## Which biaxial strain in the (10-10) plane gives Ta3AlC2 (P6_3/mmc) the wanted strain normal to the plane

At what biaxial strain in the (10-10) plane does the strain normal to the plane of Ta3AlC2 (P6_3/mmc) reach 0.9 %, within 0.2 %? Calculations with PET-OMat-S in UPET answer this. Runs are available only at -2.4, -1.2, +1.2 and +2.4 %.

The first calculation is done at −2.4 %. It gives 1.9 %. A value that is too high calls for a change of setting. It is known that a crystal that is stretched in a plane usually gets thinner across it. This points to −1.2 %. With −1.2 %, the value is 0.9 %. This is within the tolerance of the target. The search ends.